Electron affinity of films with (110) faces that contain arsenic: screening for a target value

Target: electron affinity of 4.244 eV, within 0.040 eV, among 13 films with (110) faces that contain arsenic. Method r2SCAN, program unnamed, one candidate per run. The table below lists the mean nearest-neighbour distance for each candidate, as obtained in earlier calculations.

```
candidate         crystal structure                     film  mean nearest-neighbour distance (Å)
In2AsP(110)                   I-42d                    4.3 Å                               2.5220
Cd2Ge2BiAs3(110)                  –   8 Å, Bi at the surface                               2.5044
GaAlAs2(110)                  I-42d                   14.0 Å                               2.4396
Ga3AsN2(110)                 Cmc2_1                   10.3 Å                               2.0119
BeSnAs2(110)                  I-42d                   15.8 Å                               2.3428
Cd2Ge2As3N(110)                   –    8 Å, N at the surface                               2.2102
Cd2Ge2As3P(110)                   –    8 Å, P at the surface                               2.4170
PdAsSe(110)                   P2_13                    4.3 Å                               2.4040
Be5Sn5As4P6(110)                  –  10 Å, As at the surface                               2.2524
Mn2As2O7(110)                  C2/m                   10.4 Å                               1.7599
Sr2ZnAsP(110)                Cmc2_1                   12.2 Å                               2.6318
In2SbAs(110)                  I-42d                   11.2 Å                               2.6842
BiAsSe(110)                    Pnma                    8.7 Å                               2.6180
```

The selection was guided by earlier results for films with (110) faces that contain arsenic, according to which those with a larger mean nearest-neighbour distance mostly have a smaller electron affinity.

1. The first candidate is In2SbAs(110). Its electron affinity comes out as 4.004 eV.
2. The value falls short of the target. A smaller mean nearest-neighbour distance is chosen, that of BiAsSe(110) (2.6180 Å), giving 3.763 eV.
3. BiAsSe(110) does not follow the rule of thumb: its result moved away from the target. Factors besides the mean nearest-neighbour distance matter. Search continued. To raise the value, GaAlAs2(110) is calculated (mean nearest-neighbour distance 2.4396 Å, smaller): 4.236 eV.

This result meets the target of 4.244 eV, so the crystal sought has been found, after three runs.